# Tuning the density of states near the Fermi level of Zr2Si (I4/mcm) through the thickness of a film with (101) faces

To find the thickness of a film with (101) faces at which Zr2Si (I4/mcm) has a density of states near the Fermi level of 0.86 states/eV per atom, within 0.01 states/eV per atom, a series of RPBE calculations was run in VASP. Structural relaxation was carried out in advance with PBEsol, and the values were calculated for those structures. Runs can be performed at 4.1, 6.2, 8.2 and 10.3 Å, and at no settings in between.

The first run, at 10.3 Å, gives 0.77 states/eV per atom. The opening run sat at one end of the available settings, and the value it produced was too low. The remaining candidates all lie on one side, so 6.2 Å comes next. Its result is 1.03 states/eV per atom. Since the results at 6.2 Å and 10.3 Å bracket the target, 8.2 Å is tried next and yields 0.86 states/eV per atom. This is within the tolerance of the target, so the search ends here.